Searching crystals of space group Imm2 for a given effective hole mass

This page records a search among 10 crystals of space group Imm2 for an effective hole mass of 0.524 mₑ (tolerance 0.060 mₑ). Each candidate was calculated individually with r2SCAN as implemented in VASP. Values of the minimum direct gap from earlier calculations are available for all candidates and are shown in the table.

| candidate | minimum direct gap (eV) |
|---|---|
| ZrHfSi2O8 | 3.6 |
| BaSi6N8 | 4.2 |
| Sc3AlInN5 | 1.5 |
| ZnCd2SeS2 | 1.6 |
| LaSc3Se6 | 1.0 |
| Hf2SiGeO8 | 3.2 |
| Al2Ga3Sb4As | 0.7 |
| Al2GaAs3 | 2.0 |
| Zr2SiGeO8 | 3.0 |
| Ti2SiGeO8 | 1.9 |

In earlier results for crystals of space group Imm2, crystals with a larger minimum direct gap have mostly shown a larger effective hole mass. This observation is used to choose among the candidates. The search begins with Ti2SiGeO8, which gives 1.591 mₑ. As the result exceeds the target, the search moves to a smaller minimum direct gap. The next candidate, Al2Ga3Sb4As (0.7 eV), yields 0.120 mₑ. Linear estimate from the last two points: target at a minimum direct gap of about 1.0 eV. Closest remaining candidate: LaSc3Se6, at 1.0 eV. Result: 0.523 mₑ. This is the crystal that was looked for, and the search concludes after three runs.